### Which of the crystals of four elements has the desired effective hole mass?

Which of 12 crystals of four elements has an effective hole mass of 1.329 mₑ, within 0.040 mₑ? To find out, the effective hole mass is calculated for one candidate at a time with TM in VASP.

The table below lists, for each candidate, the minimum direct gap obtained in earlier calculations.

| candidate | structure | minimum direct gap (eV) |
|---|---|---|
| Hf2SiSnO8 | Immm | 2.207 |
| MgZrAlIr | F-43m | 1.502 |
| Mg2GaAgTe4 | I-42m | 1.562 |
| La2MgHfO6 | R-3 | 4.654 |
| SiGe2SnO8 | Immm | 2.112 |
| Al4SeC2S | I-4 | 1.458 |
| MgZrTlIr | F-43m | 1.120 |
| SrTiGaIr | F-43m | 0.918 |
| Sc2AlInN4 | Cmmm | 0.997 |
| Ga2CuPS2 | I-4m2 | 0.588 |
| BeCd5Te4Se2 | P3m1 | 0.510 |
| MgZrInIr | F-43m | 1.371 |

In earlier results for crystals of four elements, a larger minimum direct gap has mostly been accompanied by a larger effective hole mass. We use this trend to decide which of the candidates to examine. We start with MgZrTlIr, for which the calculation gives 0.507 mₑ. Being below the target, the result points toward a larger minimum direct gap, so we calculate SiGe2SnO8 (2.112 eV) and find 1.351 mₑ. This is within the tolerance around the target of 1.329 mₑ, so the crystal sought has been found.